## Selecting among crystals that contain tin by elastic constant C33

Among 13 crystals that contain tin, one is sought whose elastic constant C33 is 328 GPa, within 20 GPa. Each candidate is calculated in turn, using PET-MAD-S 1.6+D3(BJ) in UPET.

Earlier calculations give the mean nearest-neighbour distance for every candidate. They are listed below.

```
candidate	structure	mean nearest-neighbour distance (Å)
ZnSnSe2	R3m	2.542
TiSnS4	I-4	2.293
Mg2SiSnN4	I-4	1.878
GeSnSe3S	P3m1	2.593
ZrSn3Se4S4	P3m1	2.629
SiSnC2	R3m	1.947
TiSn2Se2S4	P3m1	2.553
GeSnO4	P-42_1m	1.915
Sn4Se3S5	P3m1	2.620
HfSnO4	P-42_1m	2.061
Si2Ge2SnC	P3m1	2.178
CdAg2SnTe4	I-42m	2.777
HfSnSe3S	P3m1	2.644
```

Earlier work on crystals that contain tin gives a rule. A larger mean nearest-neighbour distance mostly means a lower elastic constant C33. The search follows this rule.

The first calculation is for ZnSnSe2. Its elastic constant C33 is 43 GPa.

The value is too low. So the search moves to a smaller mean nearest-neighbour distance. The next candidate is HfSnO4 (2.061 Å), which gives 440 GPa.

On a straight line through the last two points, the target lies at a mean nearest-neighbour distance of about 2.197 Å. Si2Ge2SnC, with 2.178 Å, is nearest among those left. Its result is 196 GPa.

No crystal met the target. The search rule and the computed values together suggest a mean nearest-neighbour distance of 2.061 Å to 2.178 Å. Every untried candidate lies outside this range. In total, three runs were made. The closest result was 440 GPa, obtained for HfSnO4.